**Matching a wanted band gap among crystals that contain gallium**

Can one of 8 crystals that contain gallium reach a band gap of 0.956 eV? A match within 0.090 eV counts. We test candidates one after another with PBEsol, run in FLEUR. The structures themselves were not relaxed here. That was done before, with PBE.

For each candidate, the table shows its known mean atomic mass.

\begin{tabular}{lrr}
\hline
candidate & structure & mean atomic mass (u) \\
\hline
AlGaAg2Te4 & I-4 & 102.86 \\
EuAl2Ga2 & I4/mmm & 69.07 \\
Ga2InBi3 & P3m1 & 146.87 \\
Sc3Al3Ga2N8 & P3m1 & 29.21 \\
LaGa2BiO6 & R32 & 58.33 \\
Al2GaInN4 & I-4 & 36.82 \\
Sc2GaN3 & I4/mmm & 33.61 \\
GaIn2As3 & Imm2 & 87.35 \\
\hline
\end{tabular}

For crystals that contain gallium, earlier results point one way. When the mean atomic mass is higher, the band gap is mostly smaller. That helps decide which candidate to try.

First up is EuAl2Ga2, with a band gap of 0.000 eV. The result is below the target. We turn to a crystal with a lower mean atomic mass: Sc2GaN3, at 33.61 u. Its result is 0.400 eV. That falls short. Next is Sc3Al3Ga2N8, whose mean atomic mass is lower at 29.21 u. The calculation yields 2.557 eV. So the search comes up empty. The wanted mean atomic mass should sit between 29.21 u and 33.61 u. That follows from the results so far and from the rule that guided the search. But none of the remaining candidates lies in that range. The closest was Sc2GaN3, with 0.400 eV.